**Films that contain lithium: identification of a crystal with a target electron affinity**

This section searches 12 films that contain lithium for an electron affinity of 3.864 eV, within 0.100 eV. Calculations are done individually with VASP, using PBEsol. Values of band gap for each candidate, from earlier calculations, are listed below.

```
candidate	crystal structure	film	band gap (eV)
LiSbTe2(100)	P-42_1m	14.6 Å	0.5
Li2Ag2BrCl3(11-20)	R3m	3.8 Å	3.0
Li2SnO3(100)	Cmc2_1	10.1 Å	2.3
LiCuCl2(110)	–	7 Å, Cu at the surface	1.5
Li2Ga2Se3S(010)	Cm	9.8 Å	1.0
Li2ScBiS4(010)	C2/m	9.4 Å	1.2
Na2Li2TeSe(11-20)	R3m	9.4 Å	2.2
CaLi4MgSi2(11-20)	R3m	11.2 Å	0.2
Li2HCl(11-20)	R-3m	8.3 Å	3.4
LiCl(110)	rock salt	14.3 Å	5.2
Li3AgHN(001)	–	10 Å, Ag at the surface	1.1
LiCuBr2(100)	Pmn2_1	4.0 Å	2.6
```

The selection uses a trend from earlier results for films that contain lithium: where the band gap is larger, the electron affinity is mostly smaller.

Li2Ag2BrCl3(11-20) is calculated first and gives 3.378 eV. The result falls short of the target. The next candidate has a smaller band gap: Li2SnO3(100) (2.3 eV), which gives 3.907 eV. This crystal is the one sought, and the search ends.